Here the task is to find, among 13 crystals that contain sulfur, a crystal with a Young's modulus of 155.28 GPa, within 2.00 GPa. The Young's modulus is calculated in UPET with PET-MAD-S 1.6, candidate by candidate.

The table below lists the volume per atom of each candidate, taken from calculations made earlier.

```
candidate      structure  volume per atom (Å³)
ZnGeCS              Pmm2                 15.55
LiAgGeS3            P2_1                 21.39
Sn3Se2S             Immm                 26.53
Ge8Sn4Te8SeS3       P3m1                 27.65
AlCuSeS             Pmm2                 19.86
Zn5Te2Se2S           R3m                 24.34
ScBS3               R-3c                 19.29
Ti2MoSnS8           C2/m                 20.74
Hg5Se4S              R3m                 29.06
Pb4Te2SeS           C2/m                 31.55
ZnHgTeS              R3m                 27.19
Zn2Cd2SeS3          P3m1                 23.19
CdHgTeS             P3m1                 30.29
```

For crystals that contain sulfur, previous results indicate that the Young's modulus is mostly lower where the volume per atom is larger. The search uses this to select candidates.

The first candidate is ScBS3, whose Young's modulus comes out as 94.59 GPa. To raise the value, a crystal with a smaller volume per atom is needed. ZnGeCS, with 15.55 Å³, gives 155.75 GPa. The value matches 155.28 GPa within the tolerance, so this is the crystal sought.